## Searching among crystals that contain cobalt for a given maximum atomic spin moment

The target is a maximum atomic spin moment of 1.626 μB, within 0.060 μB, among 8 crystals that contain cobalt. Each candidate is calculated separately with LDA (VWN) in FLEUR MaX-R8.1. The crystal structures come from an earlier relaxation with PBEsol.

Known values of density of states near the Fermi level from earlier calculations:

| candidate | structure | DOS within 0.2 eV of the Fermi level (states/eV per atom) |
|---|---|---|
| Co5Ir | C2/m | 1.48 |
| FeCo3 | Pmmm | 1.16 |
| CoNiCuRu | F-43m | 1.98 |
| AlCoIr2 | P3m1 | 1.13 |
| CoNi2 | CdI2 type | 1.20 |
| FeCoPd | Imm2 | 1.15 |
| AlCoCu | P3m1 | 0.90 |
| GaCo3Ge2 | P6/mmm | 0.89 |

Earlier results for crystals that contain cobalt show that those with a higher density of states near the Fermi level mostly have a larger maximum atomic spin moment. This guides the choice. Calculated first, Co5Ir gives 1.715 μB. This is above the target. A candidate with a lower density of states near the Fermi level should help, and CoNi2 has one, at 1.20 states/eV per atom. Its result is 1.645 μB. The search therefore ends here with the crystal sought.